For SiO2 (I4/mmm), the aim is to find the biaxial strain in the (001) plane at which the band gap becomes 7.10 eV, within 0.01 eV. This was done with HSE06@PBE, using GPAW. The structures used here come from an earlier relaxation with r2SCAN, not with the method used for these values. I should say that runs are possible at 0, +0.5, +1 and +1.5 % and at nothing in between.

The first run was at 0 %, with a result of 7.19 eV. Next comes +1 %, with a result of 7.14 eV. The reason for this choice is that the first run, at an end of the available settings, gave a value that was too high, which leaves only one side open.

Drawing a straight line through the last two results puts the target at roughly +1.80 %. The closest setting I could use was +1.5 %, and it gave 7.10 eV. This result is close enough to 7.10 eV, so no further runs are needed. The search took three runs in total.

For reference, this is the full list of runs, in the same order as they were carried out.

\begin{tabular}{lr}
\hline
strain (\%) & band gap (eV) \\
\hline
0 & 7.19 \\
1 & 7.14 \\
1.5 & 7.10 \\
\hline
\end{tabular}